Using r2SCAN in the unnamed code, I compute the minimum direct gap of one candidate after another among 14 crystals that contain tin until one is at 2.30 eV to within 0.10 eV.

Listing the formation energy of each candidate, taken from calculations done before:

```
candidate                  formation energy (eV/atom)
RbSnI3 (cubic perovskite)                       -1.11
Si4GeSn2C5 (Cm)                                  0.23
Ti2SnPb3O9 (Cm)                                 -2.22
SrSnO3 (Cmcm)                                   -2.42
TiSiGeSnO8 (Imm2)                               -2.39
Sr2HfSnO6 (P4/mmm)                              -3.04
ZrSnPb2O6 (Fm-3m)                               -2.13
Ba2TiSnO6 (Fm-3m)                               -2.94
ZrSn2Pb3O9 (Cmmm)                               -1.93
Ag2SnTe2Se (Cmc2_1)                             -0.19
SnPbO3 (cubic perovskite)                       -1.55
Si5GeSn2 (Cmm2)                                  0.11
SnPb3O4 (I4mm)                                  -1.30
SnP2H5CI3 (Amm2)                                -0.01
```

Earlier results for crystals that contain tin show that those with a higher formation energy mostly have a smaller minimum direct gap. I use this to choose the next candidate. I started with ZrSnPb2O6 and got 3.03 eV. Too high. I moved to SnPbO3, whose formation energy is higher (-1.55 eV/atom), and got 3.33 eV. SnPbO3 went the wrong way, contrary to the rule of thumb. Clearly the formation energy is not the only factor. To bring the value down I chose Ag2SnTe2Se, whose formation energy of -0.19 eV/atom is higher. Its result is 0.19 eV. Linear estimate: formation energy about -1.10 eV/atom. Nearest remaining: RbSnI3, -1.11 eV/atom. Result: 0.47 eV. That is too low, so next is a crystal with a lower formation energy: SnPb3O4, at -1.30 eV/atom. It gives 2.35 eV. SnPb3O4 comes out at 2.35 eV, which meets the target of 2.30 eV.